### Screening of crystals of space group Amm2 for a target electronic permittivity

Target: an electronic permittivity of 6.891, within 0.200, among 9 crystals of space group Amm2. Each candidate is calculated in turn with PBE in VASP.

The candidates and their band gap, taken from earlier calculations:

```
candidate   band gap (eV)
CsLiTa2O6            2.75
Al4As3P              1.34
SiPN3                1.29
Al2Ga2AsP3           1.40
NaLiCl2O8            5.36
LiTaO3               2.72
NaTaO3               2.34
KNbO3                2.20
ZnBe3O4              3.54
```

Previous results for crystals of space group Amm2 indicate that a larger band gap mostly comes with a lower electronic permittivity. Candidates were chosen with this in mind.

For ZnBe3O4, taken first, the electronic permittivity is 3.331. Too low. Next comes Al2Ga2AsP3, whose band gap is smaller (1.40 eV). Result: 9.870. The last two results, joined by a straight line, point to a band gap of about 2.37 eV. Nearest among those left is NaTaO3 (2.34 eV), which gives 5.086. From a straight line through the two latest results, a band gap of about 1.99 eV is expected to meet the target. KNbO3, with 2.20 eV, is nearest among the remaining ones. Result: 5.137. No crystal was found after four runs. A band gap between 1.40 eV and 2.20 eV is indicated by the results and by the rule that guided the search. No untried candidate lies in this interval. The nearest value obtained was 5.137, for KNbO3.